At which strain along [0001] under uniaxial stress does W2Mo2Te5Se3 (P3m1) have a transverse strain of -0.12 %, within 0.01 %? We answer this question with rev-vdW-DF2 calculations in VASP 6.6.1. Only the settings -2, -1, +1 and +2 % are open to us for calculations.

We begin with a run at +1 %, which gives -0.06 %. The current value is too high, and a crystal that is stretched in one direction usually shrinks across it. The next setting is therefore +2 %. It returns -0.12 %. The result falls within the tolerance, so no further run is needed.